Calculations with r2SCAN in VASP 6.6.1 were used to find the pressure at which the density of Zr2Hf2SeS7 (Cm) is 5.09 g/cm³, within 0.03 g/cm³. The setting can only take the values 0, 2, 4 and 8 GPa.

First run, at 0 GPa: 4.91 g/cm³.

The value so far is too low. Since pressure raises the density, the next setting to try is 4 GPa, which gives 5.29 g/cm³.

From a linear estimate the target lies at about 1.9 GPa, so next is 2 GPa, the closest available. It gives 5.11 g/cm³.

The target was 5.09 g/cm³, and this result is within the tolerance, which ends the search.